# Which of the crystals that contain oxygen has the wanted band gap

Target: a band gap of 2.18 eV, within 0.10 eV, among 11 crystals that contain oxygen. Candidates are computed in turn with PBE+D3(BJ) in VASP. Before these calculations, the crystal structures had been relaxed with PBEsol. Already known for all candidates is the mean atomic mass:

```
candidate    structure  mean atomic mass (u)
In2CuSnO6        P-6m2                 50.79
SiGeO4          P2_1/c                 27.45
Mg3Zn2CdO6        P3m1                 34.34
NaAgO           P4/nmm                 48.95
Li12Bi4SO11       Amm2                 40.26
Ba2LaCu3O7        Pmmm                 55.09
ZnCd2O3          P-3m1                 56.37
KAgH2O2             Pm                 30.16
Si2N2O          Cmc2_1                 20.04
SiGe3O8           P2/m                 31.16
LaAl2BiO6       P4/nbm                 49.78
```

Earlier results for crystals that contain oxygen show that a higher mean atomic mass mostly goes with a smaller band gap, which guides the choice.

1. First candidate: Ba2LaCu3O7, with a band gap of 0.00 eV.
2. The result is too low. Next comes Li12Bi4SO11, whose mean atomic mass is lower (40.26 u). It gives 0.00 eV.
3. Since the result falls short of the target, the next candidate is chosen with a lower mean atomic mass. This is SiGeO4, with a mean atomic mass of 27.45 u, and its calculation yields 3.03 eV.
4. From the last two results, a straight line points to a mean atomic mass near 31.04 u. SiGe3O8 is nearest among those left, with 31.16 u, and gives 2.15 eV.

This crystal fits the target, so the search stops here.